## A worked search through crystals of space group R3m for a given elastic constant C44

Here it is shown how one of 10 crystals of space group R3m can be found with an elastic constant C44 within 2 GPa of 90 GPa. Each calculation is made with SevenNet-0 in SevenNet 0.13.0 and covers a single candidate. Before the search is started, the known values of mean nearest-neighbour distance for the candidates are listed, taken from earlier calculations.

```
candidate	mean nearest-neighbour distance (Å)
In5SbAs2P2	2.638
HfMoCN	2.197
AlGaSbAs	2.529
Mg2Cu2CO	2.128
MgZnCd3Te5	2.795
B8AsP3N4	1.678
Na2Li2SeS	2.716
Al2Ga5Sb4P3	2.489
ZnSiN2	1.797
CdPbSeS	2.869
```

Earlier results for crystals of space group R3m show that those with a larger mean nearest-neighbour distance mostly have a lower elastic constant C44. This is used to guide the choice of the next candidate.

First, CdPbSeS is calculated, and a value of 21 GPa is found.

The value is too low. The next candidate is therefore ZnSiN2, whose mean nearest-neighbour distance of 1.797 Å is smaller, and 63 GPa is found for it.

This result is too low, so a crystal with a smaller mean nearest-neighbour distance is chosen next: B8AsP3N4, whose mean nearest-neighbour distance is 1.678 Å. It gives 89 GPa.

With this crystal the target is reached, so no further candidates need to be calculated.